Which of the crystals that contain phosphorus reaches the wanted width of the top valence band

Among 11 crystals that contain phosphorus, which has a width of the top valence band of 5.15 eV, within 0.20 eV? To find out, we calculated the width of the top valence band of one candidate at a time with r2SCAN in the unnamed code. Earlier calculations give the volume per atom of every candidate. These values are collected in the table below.

```json
[
  {"candidate": "BP (wurtzite)", "volume per atom (Å³)": 11.7},
  {"candidate": "InP (wurtzite)", "volume per atom (Å³)": 25.7},
  {"candidate": "ZnSiP2 (chalcopyrite)", "volume per atom (Å³)": 18.9},
  {"candidate": "YP (zinc blende)", "volume per atom (Å³)": 31.1},
  {"candidate": "AlP (zinc blende)", "volume per atom (Å³)": 20.6},
  {"candidate": "K3P (P6_3/mmc)", "volume per atom (Å³)": 35.0},
  {"candidate": "CdSiP2 (chalcopyrite)", "volume per atom (Å³)": 21.2},
  {"candidate": "BP (zinc blende)", "volume per atom (Å³)": 11.7},
  {"candidate": "GaP (zinc blende)", "volume per atom (Å³)": 20.2},
  {"candidate": "ZnGeP2 (chalcopyrite)", "volume per atom (Å³)": 19.9},
  {"candidate": "InP (zinc blende)", "volume per atom (Å³)": 25.8}
]
```

The choice is guided by earlier results for crystals that contain phosphorus: those with a larger volume per atom mostly have a smaller width of the top valence band.

The first candidate is AlP, whose width of the top valence band comes out as 2.85 eV.

The value lies below the target. A crystal with a smaller volume per atom is therefore next: BP (wurtzite), whose volume per atom is 11.7 Å³. It gives 5.12 eV.

That matches the target of 5.15 eV, so this is the crystal sought, found after two runs.